This entry seeks, among 11 crystals that contain iron, one with a volume per atom of 9.5 Å³, within 0.3 Å³. The volume per atom is calculated for one candidate at a time with PET-OMat-S in UPET 0.3.1. The mean atomic mass of each candidate is already known:

| candidate | structure | mean atomic mass (u) |
|---|---|---|
| Fe2Cu2AsP | P4mm | 57.45 |
| Hf3TaFe8 | P3m1 | 96.93 |
| Al3GaFeNi3 | P4mm | 47.82 |
| Fe2Ni9Pt | P-3m1 | 69.58 |
| FeSbTe | P2_1/c | 101.73 |
| KLaTaFeO6 | F-43m | 51.08 |
| Fe3C | Pnma | 44.89 |
| Sc3Fe2Si3 | Cmcm | 41.35 |
| In2FeCu4Mo | R-3m | 79.45 |
| MnFeB | P4/mbm | 40.53 |
| FeCoNi2 | Pmma | 58.04 |

Within crystals that contain iron, earlier results link a higher mean atomic mass to a larger volume per atom in most cases, which guides the choice of candidates.

1. Starting with Fe2Ni9Pt gives 11.4 Å³.
2. With the result too high, Fe2Cu2AsP is chosen for its lower mean atomic mass of 57.45 u. It returns 12.5 Å³.
3. Against expectation, the result for Fe2Cu2AsP moves away from the target, so mean atomic mass is not the only influence. Since the result exceeds the target, MnFeB follows, its mean atomic mass being lower at 40.53 u. The result is 8.9 Å³.
4. Linear estimate: a mean atomic mass near 43.35 u. The closest remaining candidate is Fe3C, at 44.89 u, with a result of 9.4 Å³.

This crystal matches the target of 9.5 Å³ and is the one that was looked for. The search ends after four runs.